# Finding the biaxial strain in the plane normal to [111] that gives BAs (zinc blende) a chosen shortest interatomic distance

We seek the biaxial strain in the plane normal to [111] at which BAs (zinc blende) has a shortest interatomic distance of 2.059 Å, within 0.001 Å. The calculations use PBEsol in the unnamed code. Only the following settings can be computed: -0.28, 0, +2.29 and +2.99 %.

The first run is at 0 %. It gives 2.065 Å. The value so far is too high. We know that stretching a crystal usually moves its atoms apart. The next setting is therefore -0.28 %. It gives 2.060 Å. This is close enough. The search is complete after two runs.